### Search among crystals that contain tin for a given effective electron mass

A crystal with an effective electron mass of 0.192 mₑ (tolerance 0.020 mₑ) is sought among 11 crystals that contain tin. Each candidate is calculated in turn, using LDA in SIESTA. The calculations used structures previously relaxed with PBE.

From earlier calculations, the band gap is available for every candidate. These values are tabulated below.

```
candidate,structure,band gap (eV)
SiGeSn2O8,Pmmm,0.647
HgSnPb4S6,P-3m1,0.373
Ge2SnO6,C222,2.220
CaZn2SnO4,C2/m,1.166
MgSi2SnO7,C2,3.090
Ca2TiSnO6,P4/mmm,1.701
Zn2CdSnO4,C2/m,0.929
Zn2GeSnO6,R3,1.545
ZnSi2SnO7,C2,2.836
Ge6Sn3Te3SeS5,P31m,0.462
HfSi2SnO8,I-4m2,2.276
```

For crystals that contain tin, a larger band gap has mostly been found together with a larger effective electron mass in earlier results. The next candidate was selected on this basis. MgSi2SnO7 is calculated first: 0.448 mₑ. The value exceeds the target. A smaller band gap is chosen, that of Zn2GeSnO6 (1.545 eV), giving 0.190 mₑ. The crystal sought is therefore this one. No further candidates were examined.